The aim was to find the strain along [001] under uniaxial stress at which the transverse strain of Tl2CdGeTe4 (I-42m) came to -0.58 %, within 0.06 %. The runs used PBEsol in GPAW. Only a fixed set of settings was available for the simulations: -2, -1, +1 and +2 %.

The initial run was made at +1 % and gave -0.31 %.

With the current value too high, the search drew on a basic fact: a crystal that is stretched in one direction usually shrinks across it. Following it, the next run was made at +2 % and gave -0.61 %. The value was within the tolerance of the target, which ended the search after two runs.